Among 15 crystals of space group R3m, a crystal with an effective electron mass of 0.58 mₑ, within 0.05 mₑ, was sought. The effective electron mass was calculated for one candidate at a time with r2SCAN in VASP.

Values of the minimum direct gap from earlier calculations are collected below for all candidates.

| candidate | minimum direct gap (eV) |
|---|---|
| BeHgS2 | 1.204 |
| ZnPbS2 | 2.077 |
| MgCdTe2 | 1.833 |
| MgGeN2 | 0.618 |
| Zn2HgS3 | 1.114 |
| Sc4ZnAs4S | 1.560 |
| Zn2Cd3Te5 | 1.194 |
| Sc2In2BN5 | 1.800 |
| ZnInAsTe | 0.614 |
| K2TaNbO6 | 2.567 |
| ScBN2 | 2.990 |
| Ge3Sn2Te4Se | 0.701 |
| MgAlGaO4 | 3.680 |
| ScInO3 | 2.813 |
| Al5SbAs2P2 | 1.181 |

The choice of candidates relied on earlier results for crystals of space group R3m, in which the effective electron mass is mostly larger where the minimum direct gap is larger. For MgCdTe2, the first candidate, the calculated effective electron mass is 0.14 mₑ. Since the value falls short of the target, ZnPbS2 was taken next because of its larger minimum direct gap of 2.077 eV. The result is 0.33 mₑ. The linear estimate from the last two results is a minimum direct gap of about 2.398 eV. The closest remaining candidate is K2TaNbO6, with 2.567 eV, and it yields 0.58 mₑ. This crystal meets the criterion, and the search stops here.